We want to know the number of layers at which GaSe (P-6m2) has a minimum direct gap of 1.047 eV, to within 0.050 eV. The runs below were done with PBEsol+D3(BJ) in VASP 6.6.1. The crystal structures were relaxed beforehand with a different method, PBE+D3(BJ). Calculations are available only at the following settings: 1, 2, 3 and 4 layers.

The first run, at 3 layers, gives 1.168 eV. This value is too high. With only one run we cannot tell in which direction to move, so we try 2 layers next and get 1.451 eV. Wrong direction. The next run is on the other side, at 4 layers, and gives 1.014 eV. The run at 4 layers gives 1.014 eV and meets the target of 1.047 eV. In total we needed three runs.